This section searches 10 crystals that contain lead for one with an effective electron mass of 0.36 mₑ, to within 0.02 mₑ. Candidates are calculated one at a time with mBJ in VASP. Structural relaxation had been carried out with PBEsol before the properties were calculated. The following table collects the minimum direct gap of every candidate, taken from earlier calculations.

| candidate | minimum direct gap (eV) |
|---|---|
| PbPS3 (P2_1/c) | 3.132 |
| SiGePb2O8 (Cmm2) | 0.823 |
| ZrSiGePbO8 (P2) | 2.717 |
| PbSe2O5 (P2_1/c) | 3.916 |
| ZrSnPb2O6 (I4mm) | 3.698 |
| PbPTe3 (P2_1/c) | 0.981 |
| NaPb2BiO6 (P4mm) | 2.049 |
| WPbO5 (Pm) | 2.230 |
| ZnPbSeS (R3m) | 1.599 |
| CdPb3Se3S (R3m) | 1.107 |

The choice was guided by a trend seen in earlier results for crystals that contain lead, namely that a larger minimum direct gap mostly comes with a larger effective electron mass. The first calculation is made for SiGePb2O8 and gives 0.19 mₑ. With the result too low, CdPb3Se3S is chosen next for its larger minimum direct gap of 1.107 eV. It gives 0.20 mₑ. As this is below the target, the next candidate is ZnPbSeS, whose minimum direct gap of 1.599 eV is larger. Its calculation yields 0.25 mₑ. A linear estimate from the two most recent results places the target near a minimum direct gap of 2.681 eV. Among the crystals left, ZrSiGePbO8, with 2.717 eV, is closest and yields 0.49 mₑ. The last two results define a straight line that reaches the target at a minimum direct gap of about 2.111 eV. Of the candidates not yet calculated, NaPb2BiO6 (2.049 eV) is closest, and its result is 0.35 mₑ. Since this lies within the tolerance, the crystal in question is the one sought, and the search stops after five runs.